At which pressure does the volume per atom of Cu2O (Pn-3m) reach 13.16 Å³, to within 0.04 Å³? Calculations with PBE in GPAW are used to find out. A run may be requested at 0, 2.5, 5 and 7.5 GPa, but not at any other setting.

The search starts at 0 GPa. The result there is 13.45 Å³. The value so far is too high. Since pressure lowers the volume per atom, the next setting to try is 5 GPa, which gives 12.92 Å³. The last two points, joined by a straight line, reach the target at about 2.7 GPa. The closest available setting, 2.5 GPa, gives 13.17 Å³. The result falls within the tolerance, so no further runs are needed. In all, three runs were made.